So we have 9 crystals of space group Pm-3m that contain selenium to pick from. Target volume per atom: 23.71 Å³, tolerance 0.80 Å³. Calculations are PBE in VASP 6.6.1, one crystal at a time. For each candidate we already know the mean atomic mass. Here it is:

\begin{tabular}{lr}
\hline
candidate & mean atomic mass (u) \\
\hline
WSe4 & 99.9 \\
MgCd3Se4 & 84.7 \\
SiSe4 & 68.8 \\
SbSe4 & 87.5 \\
Pb4Te3Se & 161.3 \\
Be4Se & 23.0 \\
ZnBe3Se & 34.3 \\
Ti4Se & 54.1 \\
Sb6Se & 115.6 \\
\hline
\end{tabular}

For crystals of space group Pm-3m that contain selenium, a higher mean atomic mass mostly goes with a larger volume per atom. That is what earlier results show. So it guides our choice.

We start with SiSe4. Its volume per atom comes out at 22.44 Å³. That's below the target. We go for a higher mean atomic mass: MgCd3Se4, with 84.7 u. Result: 23.88 Å³. That matches 23.71 Å³. This is the one. It took two runs.